## Which of the crystals of space group Pm has the wanted mean nearest-neighbour distance?

The goal is a mean nearest-neighbour distance of 2.55 Å, within 0.02 Å. There are 13 crystals of space group Pm to choose from, and each is calculated with PBEsol in VASP only when needed.

Below, the known mean atomic mass of each candidate is listed:

| candidate | mean atomic mass (u) |
|---|---|
| GaAlSb2 | 85 |
| TiV3Co2Pd2Si4 | 54 |
| Co2IrRuSi4 | 65 |
| Zn3Ag5 | 92 |
| Ti2Ta2Si3Ge | 77 |
| Ti2Mo2Si3Ge | 56 |
| Zn6WTeN8 | 51 |
| Zn7HgTe8 | 105 |
| Zr2HfPdSi4 | 72 |
| ZnCd3Te2Se2 | 102 |
| TiNbV2S8 | 42 |
| CoAg4PdSn2 | 104 |
| ScAl4Ga2InP8 | 41 |

Among crystals of space group Pm, earlier results show that a higher mean atomic mass mostly goes with a larger mean nearest-neighbour distance. We use this to choose the next candidate.

1. Starting with Zn3Ag5, the result is 2.71 Å.
2. Since the result is too high, we pick a crystal with a lower mean atomic mass, namely Ti2Ta2Si3Ge (77 u), and get 2.65 Å.
3. From a linear estimate based on the last two results, the target lies near a mean atomic mass of 52 u. We take Zn6WTeN8 (51 u) and get 1.96 Å.
4. Drawing a straight line through the last two results gives a mean atomic mass of about 73 u. The closest remaining candidate is Zr2HfPdSi4, at 72 u, which gives 2.54 Å.

Here the search ends, since this is the crystal we wanted.